At which strain along [111] under uniaxial stress does the transverse strain of CaSO4 (F-43m) equal 0.78 %, within 0.08 %? PBE calculations in VASP 6.6.1 are used to answer this. Runs are available at -2, -1, +1 and +2 % and at no intermediate or further settings.

The run at −1 % is the first and gives 0.40 %.

Because a crystal that is stretched in one direction usually shrinks across it, a value that is too low indicates which side to search. The next setting was −2 %, and the result was 0.79 %. This is sufficiently close to the target of 0.78 %, so the search ends after two runs.